Question: which of 8 crystals that contain fluorine reaches a static permittivity of 11.1, within 0.5? I compute candidates one by one using PBEsol in VASP 6.6.1.

Known minimum direct gaps from earlier calculations, one per candidate:

```
candidate            minimum direct gap (eV)
CaAgTeF (P4/nmm)                         1.3
LaSeF (P6_3/mmc)                         1.6
LaOF (half-Heusler)                      5.0
LiPF6 (R-3)                              7.8
BaSrF4 (R-3m)                            6.8
Cs2NiF6 (Fm-3m)                          1.8
CsBrF (I4/mmm)                           2.7
KAlAgF5 (Pmmm)                           3.2
```

Within crystals that contain fluorine, earlier results link a larger minimum direct gap to a lower static permittivity in most cases. I let this steer the search.

1. The search begins with CaAgTeF, with a static permittivity of 17.0.
2. That is too high, so I turn to a crystal with a larger minimum direct gap: LaOF, at 5.0 eV. It gives 15.8.
3. Too high. I pick BaSrF4, with a larger minimum direct gap of 6.8 eV, and get 8.0.

After three runs, I find no untried candidate with a minimum direct gap between 5.0 eV and 6.8 eV, which is the range where the results so far and the search rule place the wanted crystal. The closest result was that of BaSrF4, at 8.0.